For Cs3I2Br (C2/m), the biaxial strain in the (010) plane is varied until the calculated volume per atom equals 46.6 Å³ within 0.1 Å³. All runs use SevenNet-l3i5+D3(BJ) in SevenNet 0.13.0. Only the following settings can be evaluated: 0, +1, +2 and +3 %.

The starting point is 0 %. The result there is 45.0 Å³. The value so far is too low. Since stretching a crystal usually gives it more volume, the next run uses +1 %, which gives 45.5 Å³. A linear estimate from the last two runs places the target near +3.2 %. The run is therefore made at +3 %, the closest available setting, and gives 46.6 Å³. The result is close enough to the target, and the search stops after three runs.

The runs described above are listed below in the order in which they were made.

```
strain (%)	volume per atom (Å³)
0	45.0
1	45.5
3	46.6
```